The question addressed here is which of 10 crystals of space group I4/mmm that contain oxygen has an effective electron mass of 0.45 mₑ, within 0.03 mₑ. The effective electron mass is calculated for one candidate at a time with r2SCAN in the unnamed plane-wave code.

For each candidate the band gap is known from prior calculations, as set out below.

```
candidate      band gap (eV)
SiPb2O4                  1.7
Na2La2Ti3O10             2.6
Ba2Sr2P2O                0.9
Ba3In2O6                 1.4
Ba3Lu2O6                 2.8
BaSrZrSnO6               3.2
Na2La2Zr3O10             3.9
Zr2Pb3O7                 2.5
Na2La2Si3O10             3.4
Ba4ZrHf2PbO12            3.0
```

Earlier results for crystals of space group I4/mmm that contain oxygen show that those with a larger band gap mostly have a larger effective electron mass, and this tendency guides the choice of candidates. The first candidate is Ba3In2O6, and its effective electron mass comes out at 0.36 mₑ. Since the value falls short of the target, the search turns to a crystal with a larger band gap, namely SiPb2O4 (1.7 eV). The result is 0.34 mₑ. The calculation for SiPb2O4 departs from the target rather than approaching it. This indicates that other factors besides the band gap play a part. The search goes on. As the result is too low, Zr2Pb3O7 is chosen next, its band gap of 2.5 eV being larger. It produces 0.43 mₑ. The value lies within the tolerance of the target, and the crystal sought has been identified after three runs.